We looked for the biaxial strain in the (111) plane at which the mean nearest-neighbour distance of MgO (rock salt) comes to 2.095 Å, give or take 0.002 Å. All runs were done with WC in ABINIT 10.8.3. Keep in mind that results exist only at -3.6, -2.4, -1.2 and 0 %.

The first run, at -3.6 %, gives 2.068 Å.

The value so far is too low. Since stretching a crystal usually moves its atoms apart, the next setting to try is -1.2 %, which gives 2.096 Å.

That is within the tolerance, so the search stops here.

An interpolation between the runs puts the exact value of 2.095 Å at about -1.29 %.